Matching a target ionisation energy within a set of films that contain lead

The aim of this numerical experiment is to find, among 14 films that contain lead, one whose ionisation energy is 4.54 eV within 0.06 eV. The ionisation energy is calculated with r2SCAN+rVV10 in VASP, one candidate at a time. The geometries entering the calculations had been obtained earlier by relaxation with PBEsol.

The starting point is the band gap of the candidates, taken from earlier calculations and given in the following table.

| candidate | crystal structure | film | band gap (eV) |
|---|---|---|---|
| Sn2PbS3(11-20) | P-3m1 | 8.2 Å | 1.075 |
| CdPbTeSe(11-20) | R3m | 4.3 Å | 1.821 |
| PbS(110) | rock salt | 12.5 Å | 1.309 |
| PbSe(001) | rock salt | 9.2 Å | 0.955 |
| PbTe(110) | rock salt | 13.7 Å | 0.954 |
| PbGeO3(001) | C2/m | 20.1 Å | 1.499 |
| BaPbTe2(110) | – | 10 Å, Pb at the surface | 0.993 |
| Pb5Te4Se(11-20) | R-3m | 4.5 Å | 1.346 |
| SnPbTe2(110) | – | 10 Å, Sn at the surface | 0.292 |
| BaSn2PbS4(010) | – | 12 Å, Pb at the surface | 2.064 |
| SnPbTeS(11-20) | R3m | 8.6 Å | 1.024 |
| Pb4TeSe2S(100) | I4/mmm | 15.4 Å | 0.542 |
| Sn4PbSe5(110) | I4/mmm | 12.0 Å | 0.605 |
| SnPb4Se5(100) | I4/mmm | 4.3 Å | 1.561 |

In earlier results for films that contain lead, those with a larger band gap have mostly shown a higher ionisation energy too, and the selection of candidates relies on this.

As the first candidate we take PbGeO3(001). Its ionisation energy comes out at 5.54 eV. Because the last result is too high, we move to Pb4TeSe2S(100), whose band gap of 0.542 eV is smaller. The calculation yields 4.34 eV. The straight line through the last two results hits the target near 0.702 eV in band gap. Of the crystals left, Sn4PbSe5(110) is nearest, with 0.605 eV. It comes out at 4.12 eV. The calculation for Sn4PbSe5(110) does not follow the rule of thumb and leaves the value further from the target. The band gap is therefore not the sole factor, and the search continues. Because the last result is too low, we move to Sn2PbS3(11-20), whose band gap of 1.075 eV is larger. The calculation yields 4.59 eV. This lies within the tolerance around the target of 4.54 eV, so this crystal is the one sought, found after four runs.